The task is to find the pressure for which the lattice parameter c of RuPbO4 (Cmmm) equals 3.2641 Å, allowing 0.0010 Å. Runs are done with PBE in VASP. Possible settings for the runs: 0, 4, 8 and 12 GPa only.

Began at 0 GPa and got 3.2762 Å. 4 GPa next, because the value is too high and pressure usually shortens the lattice parameters. Result: 3.2696 Å. A straight line through the last two runs reaches the target at about 7.3 GPa. Nearest available setting is 8 GPa, which gives 3.2638 Å. This is close enough to 3.2641 Å, so the search ends here, after three runs.